Which of 9 films that contain silicon has a work function of 3.538 eV, within a tolerance of 0.060 eV? To answer this, the work function is computed for each candidate in turn with r2SCAN in VASP.

Previous calculations have established the mean nearest-neighbour distance of each candidate, and these values are summarized in the table.

```
candidate        crystal structure    film  mean nearest-neighbour distance (Å)
NbSi2(0001)                 P6_222   4.4 Å                                2.570
TaWSi(010)                    Ima2   6.0 Å                                2.504
BaPtSi3(100)                  I4mm   4.4 Å                                2.616
NiPtSi2(110)                  P4mm   4.6 Å                                2.330
TiNiSiGe(100)               Pmn2_1   7.7 Å                                2.406
TaAlSiC(11-20)                 R3m   7.6 Å                                2.124
V2SiS2N2(11-20)              P-6m2   4.5 Å                                1.965
CrMoSi2(001)                  P2_1  14.1 Å                                2.380
TaSiAs(100)                 P4/nmm   7.0 Å                                2.560
```

Earlier results for films that contain silicon show that those with a larger mean nearest-neighbour distance mostly have a smaller work function, and this tendency guides the choice of candidates.

The first calculation concerns TiNiSiGe(100) and yields a work function of 4.346 eV.

As the result is too high, BaPtSi3(100) is chosen next, its mean nearest-neighbour distance of 2.616 Å being larger. It produces 3.416 eV.

A linear estimate from the last two results puts the target near a mean nearest-neighbour distance of 2.588 Å. Of the candidates still available, NbSi2(0001), at 2.570 Å, is closest, and its calculation yields 4.334 eV.

The search ended without a match. The results obtained and the rule that guided the search indicate that the sought crystal would have a mean nearest-neighbour distance between 2.570 Å and 2.616 Å, yet none of the remaining candidates falls within that range. The closest result was that of BaPtSi3(100), at 3.416 eV.